To find the pressure that brings the mean nearest-neighbour distance of ZnCu2SnO4 (P-3m1) to 1.8658 Å (within 0.0010 Å), I ran a series of LDA calculations in VASP. Keep in mind that I can only compute at 0, 2, 4 and 8 GPa.

First I tried 8 GPa. That gives 1.8457 Å.

The result so far is too low, and pressure usually brings the atoms closer together. That points to 4 GPa, and the run there gave 1.8553 Å.

From a linear estimate on the last two runs, the target should be at about -0.4 GPa. I went with 0 GPa, the nearest option, and it gives 1.8660 Å.

That meets the target within the tolerance, after three runs.